For Bi (Cmce), which biaxial strain in the (100) plane brings the density to 11.187 g/cm³, within 0.007 g/cm³? We calculate it with PBEsol, using VASP. Only -0.5, 0, +0.5 and +1 % are possible settings for a run here.

We start at 0 % and get 11.245 g/cm³. We are too high at the moment. We know that stretching a crystal usually lowers its density. That points to +0.5 %, which gives 11.201 g/cm³. Right direction, too short a step. At +1 %, further on, we get 11.164 g/cm³. The target 11.187 g/cm³ falls between the results for +0.5 % and +1 %, which sit next to each other in the list of settings. Both miss the tolerance. The best we can do is +0.5 %, with 11.201 g/cm³. Interpolating linearly, the target would be hit at about +0.69 %.